Goal: a formation energy of -1.0207 eV/atom, within 0.0600 eV/atom, among 11 crystals that contain gallium. One candidate per run, calculated with PBE in the unnamed plane-wave code. The following volumes per atom come from earlier calculations on the candidates.

<table>
<tr><th>candidate</th><th>structure</th><th>volume per atom (Å³)</th></tr>
<tr><td>LaGaNi2Si</td><td>I4mm</td><td>17.27</td></tr>
<tr><td>KGaF4</td><td>I-4m2</td><td>17.34</td></tr>
<tr><td>GaIn2Sb2As</td><td>P3m1</td><td>32.05</td></tr>
<tr><td>Ga5In3Sb8</td><td>Pm</td><td>32.44</td></tr>
<tr><td>ZnGa4</td><td>Ccce</td><td>18.93</td></tr>
<tr><td>Al2GaAs2P</td><td>Imm2</td><td>22.62</td></tr>
<tr><td>Y2GaN3</td><td>P3m1</td><td>16.20</td></tr>
<tr><td>GaTl6Sb</td><td>P-6m2</td><td>30.50</td></tr>
<tr><td>MnGaInO4</td><td>R3m</td><td>12.51</td></tr>
<tr><td>GaAuGeTe2Se2</td><td>C2</td><td>29.02</td></tr>
<tr><td>GaInAsP</td><td>I2_12_12_1</td><td>24.92</td></tr>
</table>

Within crystals that contain gallium, candidates with a larger volume per atom have mostly shown a higher formation energy in earlier results, which directs the selection.

The first candidate is ZnGa4, with a formation energy of 0.0394 eV/atom. To lower the result, MnGaInO4 is tried, with a smaller volume per atom of 12.51 Å³. It gives -1.5748 eV/atom. From a straight line through the last two runs, the target lies near a volume per atom of 14.71 Å³. Y2GaN3 (16.20 Å³) is nearest among the rest and gives -1.0240 eV/atom. The crystal therefore meets the target -1.0207 eV/atom, which completes the search.